**Screening crystals that contain calcium for a given formation energy**

The task is to find, among 12 crystals that contain calcium, a crystal with a formation energy of −0.951 eV/atom, within 0.090 eV/atom. We calculate the formation energy for one candidate after another, with MACE-MPA-0 in MACE. The following table gives the mean nearest-neighbour distance for each candidate, as obtained in earlier calculations.

```
candidate,structure,mean nearest-neighbour distance (Å)
CaSnO3,R-3,2.13
Ca2Sn,antifluorite,3.26
CaZn5CdCo5,P3m1,2.55
SrCa3As2H2,Fmmm,2.57
Ba2CaB2O6,C2/m,1.74
Ca2Sn,P6_3/mmc,3.27
CaIn2SbP,P6_3mc,2.82
CaHf2ZnO6,P4/mmm,2.21
SrCaHfRuO6,I-4,2.12
CaSiGe2S5,Cm,2.40
Ca2Zn3O5,R3m,2.05
Ca2N,R-3m,2.43
```

Among crystals that contain calcium, a larger mean nearest-neighbour distance has mostly gone together with a higher formation energy in earlier results. This helps us decide which candidate to try next. We start the search with Ca2Sn (P6_3/mmc) and obtain −0.646 eV/atom. We are above the target, and a crystal with a smaller mean nearest-neighbour distance comes next: Ca2Sn (antifluorite), at 3.26 Å. Its result is −0.609 eV/atom. The calculation for Ca2Sn (antifluorite) moved away from the target. This shows that the mean nearest-neighbour distance is not the only thing that counts, and we continue. We are above the target, and a crystal with a smaller mean nearest-neighbour distance comes next: CaIn2SbP, at 2.82 Å. Its result is −0.483 eV/atom. The result for CaIn2SbP moved away from the target, against the rule of thumb, so the mean nearest-neighbour distance is not all that counts. We continue the search. Since the value is too high, the next candidate should have a smaller mean nearest-neighbour distance. We take SrCa3As2H2, with 2.57 Å, which gives −0.892 eV/atom. With this, the target of −0.951 eV/atom is met, and the search among the crystals ends.